At what pressure does the volume per atom of Si2CO6 (C2) come to 9.253 Å³ within 0.040 Å³? I determined this with LDA calculations in VASP 6.6.1. The available runs cover 0, 2, 4, 6 and 8 GPa and nothing in between.

At 0 GPa the result is 10.052 Å³.

With the value too high, I used what is known from physics: pressure lowers the volume per atom. That pointed me to 2 GPa, and the run gave 9.824 Å³.

I go further in the same direction, to 4 GPa, and obtain 9.620 Å³.

Drawing a straight line through the last two results puts the target at about 7.6 GPa. At 8 GPa, the nearest setting I can use, the result is 9.264 Å³.

This lies close enough to the target of 9.253 Å³, and I stopped after four runs.